### Finding the right elastic constant C33 among crystals that contain rubidium

The task is to find, among 11 crystals that contain rubidium, one with an elastic constant C33 of 47.5 GPa, give or take 3.0 GPa. Candidates are calculated one by one with PET-MAD-S 1.6 in UPET 0.3.1. Previous calculations supply the mean nearest-neighbour distance of all the candidates, gathered in the table below.

```
candidate   structure  mean nearest-neighbour distance (Å)
RbSnAs         P6_3mc                                 2.97
RbWAs2F        P4/mmm                                 2.53
RbBr2F         P4/mmm                                 2.52
RbWP2F         P4/mmm                                 2.49
RbKZrF6         P-3m1                                 2.19
Rb2MgF4        I4/mmm                                 2.25
CsRbClF        P4/mmm                                 3.13
Rb2CdI2Cl2     I4/mmm                                 2.98
RbWN2F         P4/mmm                                 2.18
Rb2SnPbI6      P4/mmm                                 3.37
Rb4PBr          P-6m2                                 3.38
```

Looking at earlier results for crystals that contain rubidium, a larger mean nearest-neighbour distance generally comes with a lower elastic constant C33. This trend, limited to crystals that contain rubidium, shapes the search.

Beginning with RbWAs2F, we obtain an elastic constant C33 of 111.5 GPa. To bring the value down, the next choice has a larger mean nearest-neighbour distance: Rb2CdI2Cl2, at 2.98 Å, giving 30.4 GPa. From the last two results, the linear estimate is a mean nearest-neighbour distance of about 2.89 Å. RbSnAs comes nearest among those not yet tried, with 2.97 Å, and gives 45.1 GPa. That settles it: this is the crystal that meets the target of 47.5 GPa.